We require a crystal, from 10 crystals that contain scandium, whose maximum zone-centre phonon frequency without LO shift is 689.9 cm⁻¹ (tolerance 20.0 cm⁻¹). Each candidate is calculated in turn with MACE at the MACE-MPA-0+D3(BJ) level.

For each candidate, the volume per atom from previous calculations is tabulated below.

```
candidate   structure  volume per atom (Å³)
LaSc3S6          Imm2                 21.83
Sc7AlN8          Fmm2                 12.69
Sc2Te2Se          R3m                 26.64
ScAl5N6           R32                 10.22
ScTaO4           Cmmm                 11.97
ScGaIn2Sb4       P3m1                 33.19
ScGaO3           P3m1                 11.89
Ca2ScNbO6      P4/mmm                 13.05
Sr2ScBiO6         R-3                 14.05
Sc5GaN6         P-6m2                 12.78
```

The selection draws on earlier results for crystals that contain scandium, in which a larger volume per atom has mostly been accompanied by a lower maximum zone-centre phonon frequency without LO shift.

1. The first candidate is ScGaIn2Sb4, with a maximum zone-centre phonon frequency without LO shift of 215.1 cm⁻¹.
2. Next comes Sr2ScBiO6, chosen for its smaller volume per atom of 14.05 Å³ because the last result was too low, and it yields 700.5 cm⁻¹.

That matches the target of 689.9 cm⁻¹, so this is the crystal being looked for.